## The strain along [0001] under uniaxial stress at which SiGe2Sn (R3m) reaches a set volume per atom

At which strain along [0001] under uniaxial stress does the volume per atom of SiGe2Sn (R3m) come to 25.533 Å³, within 0.020 Å³? The search answers this with GFN1-xTB calculations in tblite 0.8.0. Calculations are available only at -1.6, -0.8, 0, +0.8 and +1.6 %.

At 0 %, the first run gives 25.348 Å³.

A result that is too low calls for a change of setting. The change is chosen because stretching a crystal usually gives it more volume. +1.6 % is taken next. It yields 25.526 Å³.

The tolerance is met. The search took two runs in total.